To find the pressure that gives ZrTiN2 (P4/mmm) a lattice parameter a of 3.1283 Å (within 0.0010 Å), we ran a series of r2SCAN calculations in VASP 6.6.1. Keep in mind that the calculations are available at 0, 2, 4 and 8 GPa and at no other settings.

We start at 0 GPa. This gives 3.1433 Å. At this point the result is too high. It is known that pressure usually shortens the lattice parameters. Following that, the next run uses 4 GPa, and the value there is 3.1282 Å. This is acceptably close to the target of 3.1283 Å, so the search is complete.